# Shear modulus across crystals that contain aluminium: finding a crystal with a set value

Among 11 crystals that contain aluminium, we search for one with a shear modulus of 101.0 GPa within 3.0 GPa, calculating each candidate separately with PBEsol in the unnamed code. For each candidate, the formation energy from earlier calculations is listed here.

| candidate | structure | formation energy (eV/atom) |
|---|---|---|
| TiAl2 | Cmmm | -0.440 |
| Al3Co4Si | R3 | -0.530 |
| AlGaIn4As4P2 | P1 | -0.262 |
| AlGa3InSb5 | R3m | -0.093 |
| Ti3Al3C5 | P6_3/mmc | -0.512 |
| Al3Cu | C2/m | -0.052 |
| NbAlCuRh | P4mm | -0.453 |
| Ta3Al5 | P4/mmm | -0.227 |
| NbAl5Rh4 | P4/mmm | -0.930 |
| NaLiAl2O4 | C2/m | -2.668 |
| Al2GaInSb4 | Pmm2 | -0.100 |

Earlier results for crystals that contain aluminium show that those with a higher formation energy mostly have a lower shear modulus. This guides the choice of the next candidate.

For Al3Co4Si, the first candidate, the result is 95.4 GPa.

To bring the value up, the next candidate has a lower formation energy: NbAl5Rh4 (-0.930 eV/atom). It returns 102.4 GPa.

Since this crystal meets the target, the search is complete after two runs.